The question is which of 9 crystals that contain carbon has a density of 7.80 g/cm³, within 0.20 g/cm³. I calculated the density for one candidate at a time, with LDA in CP2K. The candidates and their known mean atomic mass:

```
candidate      structure  mean atomic mass (u)
Ge2CO6                C2                    28
YAg2B2C           I4/mmm                    56
ZrSi5Ge2C4            R3                    35
Y2C3N6              C2/m                    27
Mg2Co3Ni3C2         Pmmm                    43
InC            rock salt                    63
SnC            rock salt                    65
Si8SnC               R3m                    36
SnC          zinc blende                    65
```

I went by a trend seen in earlier results for crystals that contain carbon. Those with a higher mean atomic mass mostly have a higher density.

The search began with YAg2B2C. That gives 7.16 g/cm³. Too low, so I picked InC, whose mean atomic mass is higher at 63 u. Its result is 7.93 g/cm³. That matches the target of 7.80 g/cm³. The search ends with this crystal, after two runs.